The work function of films that contain niobium: a targeted search

The target is a work function of 4.262 eV, within 0.050 eV, among 11 films that contain niobium. The work function is obtained for one candidate at a time from PBEsol calculations in the unnamed code. The following table lists the mean nearest-neighbour distance of the candidates, taken from earlier calculations.

| candidate | crystal structure | film | mean nearest-neighbour distance (Å) |
|---|---|---|---|
| NbNi4P2(001) | P4_2/mnm | 7.0 Å | 2.2515 |
| NbS(10-10) | NiAs type | 16.9 Å | 2.4487 |
| Nb2Al3Ni(10-10) | P6_3/mmc | 8.9 Å | 2.5530 |
| Nb4C3(11-20) | R-3m | 6.2 Å | 2.0836 |
| TaNbP2(100) | Imm2 | 5.0 Å | 2.4414 |
| TiNbO4(100) | I-4m2 | 5.9 Å | 1.8981 |
| Nb4O5(001) | P4_2/nmc | 9.6 Å | 2.0458 |
| NbCo6Ge6(10-11) | P6/mmm | 11.2 Å | 2.3817 |
| Ta2NbC3(001) | Immm | 18.9 Å | 2.1861 |
| Nb2AlN3(100) | C2/m | 9.3 Å | 2.0117 |
| NbW2Mo3(100) | C2/m | 4.7 Å | 2.5996 |

The choice is guided by earlier results for films that contain niobium, in which those with a larger mean nearest-neighbour distance mostly also have a larger work function.

The first crystal calculated is NbNi4P2(001), with the result 4.802 eV. As the value exceeds the target, the next candidate is chosen with a smaller mean nearest-neighbour distance. This is Nb2AlN3(100) (2.0117 Å), which yields 3.604 eV. A straight line through the last two results puts the target at a mean nearest-neighbour distance of about 2.1434 Å. Of the remaining candidates, Ta2NbC3(001) comes nearest (2.1861 Å), and it gives 4.264 eV. This crystal is the one looked for, and no further candidates need to be examined.